**Searching films that contain fluorine for a target ionisation energy**

We search 11 films that contain fluorine for an ionisation energy of 4.881 eV, within 0.100 eV, calculating one candidate at a time with PBE in CP2K 2026.2. Before these calculations, the crystal structures had been relaxed with PBEsol. For each candidate, the band gap is already known from previous calculations:

```
candidate        crystal structure                              film  band gap (eV)
CaHfO2F2(11-20)                R3m                             5.5 Å            4.6
SrPbF4(11-20)                 R-3m                             4.1 Å            5.2
RbLiF2(001)                   C2/c                             7.7 Å            5.2
Si4F(111)                        –  13 Å, H-capped, F at the surface            0.9
Cs2NF(100)                    Imm2                             7.4 Å            0.7
GaF3(10-10)                   R-3c                             7.2 Å            3.7
LiF(110)                 rock salt                            21.3 Å            6.3
ZnPbPF(100)                 P4/nmm                             7.9 Å            1.2
CaF2(001)                     Pnma                            13.9 Å            6.6
MgCoF4(010)                   Cmmm                             6.6 Å            0.8
CsRbNiF6(110)                F-43m                            12.3 Å            1.6
```

Among films that contain fluorine, a larger band gap has mostly gone with a higher ionisation energy in earlier results, and the search uses this. Starting with GaF3(10-10), we obtain an ionisation energy of 9.560 eV. The last value is too high. A smaller band gap points to Cs2NF(100), at 0.7 eV, which gives 4.074 eV. Based on a straight line through the last two values, the target lies at a band gap of approximately 1.1 eV. The closest candidate not yet calculated is ZnPbPF(100), at 1.2 eV, and its result is 4.707 eV. A straight line through the last two results puts the target at a band gap of about 1.3 eV. Of the remaining candidates, CsRbNiF6(110) comes nearest, with 1.6 eV, and it gives 7.485 eV. No crystal meeting the condition was found in four runs. Taken together with the guiding rule, the results narrow the wanted band gap to the interval between 1.2 eV and 1.6 eV. The untried candidates all lie outside it, so the search ends. The closest value obtained was 4.707 eV, for ZnPbPF(100).